Among 9 crystals that contain antimony, we search for one with a minimum direct gap of 1.0 eV within 0.1 eV, calculating each candidate separately with PBE in GPAW 26.7.0. The calculations used crystal structures that had been relaxed beforehand with PBEsol. The following table gives the known mean atomic mass of each candidate.

```
candidate    structure  mean atomic mass (u)
Al3Ga2InSb6         Cm                 88.81
Al2Ga2SbAs3       Fmm2                 67.49
LiSbTeO            R3m                 68.07
SrSb2O6          P-31m                 47.46
AlGa3Sb4          Pmm2                 90.40
LiSbSO             R3m                 44.19
TaSbO5            P2/m                 54.67
K2TiSb2S6          P-3                 51.09
LiSbSeO            R3m                 55.92
```

The next candidate was chosen using a trend from earlier results for crystals that contain antimony: a higher mean atomic mass mostly goes with a smaller minimum direct gap.

Starting with AlGa3Sb4, the calculated minimum direct gap is 0.4 eV.

The value lies below the target. The next candidate, LiSbTeO, has a lower mean atomic mass of 68.07 u and gives 1.5 eV.

Because this is too high, we move to a higher mean atomic mass and calculate Al3Ga2InSb6, whose mean atomic mass is 88.81 u. This gives 0.4 eV.

We stopped after three runs because no untried candidate has a mean atomic mass between 68.07 u and 88.81 u. According to the results and the search rule, this is the range where the wanted crystal should lie. Among the computed crystals, LiSbTeO was closest, at 1.5 eV.